This search looks for the share of S replaced by Te giving Cd6SeS5 (Cm) a lattice parameter c of 9.905 Å, with a tolerance of 0.050 Å. Each run is a PBEsol calculation in VASP. We can run at 0, 20, 60, 80 and 100 % and at no other settings.

First run at 20 %: 10.077 Å.

As the value is too high and a single run gives no direction, the next run is at 0 %. It comes out at 9.887 Å.

Inside the tolerance, so no further runs are needed. Two runs in all.